This search seeks the pressure at which the volume per atom of ZnCdSeS (P3m1) equals 22.6 Å³ within 0.1 Å³, computed with LDA in CP2K. The accessible settings are restricted to 0, 2, 4 and 6 GPa.

We begin at 2 GPa and obtain 22.2 Å³. The current value is too low, and pressure lowers the volume per atom. The search therefore moves to 0 GPa, with 22.9 Å³. Between the adjacent settings 0 GPa and 2 GPa, the result crosses the target of 22.6 Å³ without either falling within tolerance. 0 GPa is closest, with 22.9 Å³. Linear interpolation gives about 0.9 GPa.